Finding the pressure at which ZnAl2GeO6 (P-6m2) reaches a given mean nearest-neighbour distance

ZnAl2GeO6 (P-6m2): which pressure gives a mean nearest-neighbour distance of 1.8590 Å, to within 0.0005 Å? Calculations with rev-vdW-DF2 in VASP 6.6.1 should answer this. The available settings are 0, 1.5, 3 and 4.5 GPa. No runs are possible between or beyond them.

The first calculation, at 4.5 GPa, comes out at 1.8524 Å.

The result is too low, and pressure usually brings the atoms closer together. Moved to 1.5 GPa accordingly, which gives 1.8587 Å. That meets the target of 1.8590 Å within tolerance. No further runs needed.